For a set of 13 crystals of three elements, the task is to find one with a minimum direct gap of 2.97 eV, within 0.20 eV. Candidates are calculated one by one with rSCAN in GPAW 26.7.0. All structures used here had first been relaxed with r2SCAN.

The mean atomic mass is already known for each candidate and is listed in the table below.

```
candidate         structure  mean atomic mass (u)
ScTlS2             P6_3/mmc                 78.36
Ca3ZnO4               P-6m2                 31.20
Al3AsP2                P3m1                 36.30
RbMgSb               P4/nmm                 77.18
BeSeO4                  I-4                 25.33
Ga5As2P3                 C2                 59.14
K2ICl                P4/mmm                 60.14
Cs3AuSe            P6_3/mmc                134.93
CsCdBr3    cubic perovskite                 97.01
Ag3AsS3                 R3c                 70.67
Pb2TeS               P4/mmm                143.51
ScAlO3                  R3c                 23.99
Cs2PtBr6              Fm-3m                104.48
```

The next candidate was chosen using a trend from earlier results for crystals of three elements: a higher mean atomic mass mostly goes with a smaller minimum direct gap.

The first calculation, for ScAlO3, gives 5.31 eV. The value lies above the target. The next candidate, RbMgSb, has a higher mean atomic mass of 77.18 u and gives 1.52 eV. A linear estimate from the last two results points to a mean atomic mass of about 56.83 u. The closest remaining candidate is Ga5As2P3, with 59.14 u, which gives 1.81 eV. This is too low, so a crystal with a lower mean atomic mass is next: Ca3ZnO4, whose mean atomic mass is 31.20 u. It gives 2.79 eV. The result matches the target of 2.97 eV within the tolerance, so this crystal is the one sought.